### Choice of biaxial strain in the (010) plane for a required minimum direct gap in Sc3InO6 (Cm)

We need the biaxial strain in the (010) plane that brings the minimum direct gap of Sc3InO6 (Cm) to 3.38 eV, within 0.02 eV. Runs are made with PW91 in GPAW. All geometries come from a prior relaxation with PBE. We can run at 0, +1.2, +2.4 and +3.6 % and at no other setting.

The first run is at 0 %. It gives 3.58 eV.

Run one was made at an extreme setting and came out too high. That leaves settings on one side only. +2.4 % is next, with a result of 3.37 eV. The result is close enough to 3.38 eV. The search ends here, after two runs.